# Picking a crystal from crystals of space group R3 by its formation energy

The task is to find, among 10 crystals of space group R3, one whose formation energy is -0.7676 eV/atom, within 0.0800 eV/atom. Candidates are calculated one after another with PBEsol in Quantum ESPRESSO. We start from the volume per atom of each candidate, known from earlier calculations:

| candidate | volume per atom (Å³) |
|---|---|
| Al2Ga5BiO12 | 10.09 |
| InCuGe2O6 | 10.76 |
| NaTa2AgO6 | 11.93 |
| Zr3Ge3N8 | 12.48 |
| Co3NiSi3Ge | 10.99 |
| InAu4Sb | 19.66 |
| Li2BiSbO6 | 11.93 |
| InAu4Sn | 19.39 |
| Li2NbSbO6 | 11.25 |
| Cr2GaCuSe6 | 19.21 |

For crystals of space group R3, earlier results show that the formation energy is mostly higher where the volume per atom is larger. We let this guide the search. Candidate one: NaTa2AgO6. Result: -2.3712 eV/atom. The result is below the target, which points to a crystal with a larger volume per atom. For Cr2GaCuSe6, with a volume per atom of 19.21 Å³, the value obtained is -0.3610 eV/atom. The value is above the target. A smaller volume per atom is therefore sought, and Zr3Ge3N8 (12.48 Å³) is calculated next, giving -0.7431 eV/atom. That matches the target within the tolerance. This crystal is the one we were looking for.